# The share of Pd replaced by Ir at which Pd (fcc) reaches the shear modulus I was after

Using PET-OMat-S in UPET, I looked for the share of Pd replaced by Ir at which the shear modulus of Pd (fcc) equals 118.28 GPa to within 4.00 GPa. Only the following settings could be computed: 0, 25, 50, 75 and 100 %.

I began with 100 %, which gives 214.32 GPa.
At the edge of the available range, the first setting gives a value above the target. The search is thus restricted to one side. Setting 75 % is tried next and yields 125.86 GPa.
The last step helped but was not enough. Going on to 50 %, I obtained 117.00 GPa.
That result lies within the tolerance, so three runs were all it took.
An interpolation between the runs suggests that exactly 118.28 GPa is reached near 53.6 %.